The lattice parameter a of LiNbO3 (R-3c) depends on the pressure. We look for the pressure at which it equals 5.1250 Å, within 0.0040 Å. All runs use PBEsol in VASP 6.6.1. Runs are possible only at the settings 0, 3, 6 and 9 GPa.

We begin at 0 GPa. The result is 5.1836 Å. Physics helps here: pressure usually shortens the lattice parameters. The current value is too high. So we move to 6 GPa. Its result is 5.1226 Å. The tolerance is met. The search took two runs.